### Searching crystals that contain tin for a wanted mean nearest-neighbour distance

Among 8 crystals that contain tin, which one reaches a mean nearest-neighbour distance of 2.1660 Å, within 0.0200 Å? We calculate the mean nearest-neighbour distance with PBE in VASP 6.6.1, candidate by candidate. We already know the mean atomic mass of every candidate. It is listed below:

```
candidate,mean atomic mass (u)
Cu5AgSn6 (R-3),94.82
Si3Ge4Sn (Cm),61.69
PtSnSe (P2_13),130.92
Sr2SnPbO6 (I4/m),59.71
RuSn2 (rutile),112.83
CoAg2Sn (Pm),98.35
ZnSnP2 (P-4m2),61.51
GeSnO3 (Amm2),47.87
```

For crystals that contain tin, mean atomic mass and mean nearest-neighbour distance tend to rise together. A higher mean atomic mass mostly means a larger mean nearest-neighbour distance. This trend steers the search.

We start with CoAg2Sn. The result is 2.7208 Å.

We are above the target. We pick a crystal with a lower mean atomic mass. That is GeSnO3, with 47.87 u, and it gives 1.9847 Å.

Linear estimate from the last two results: mean atomic mass about 60.30 u. Closest remaining candidate Sr2SnPbO6 (59.71 u) gives 2.2028 Å.

The search ends here without a match. From the results so far and the rule that guided the search, the wanted crystal should have a mean atomic mass between 47.87 u and 59.71 u. None of the untried candidates has a mean atomic mass in that range. The closest result was that of Sr2SnPbO6, at 2.2028 Å.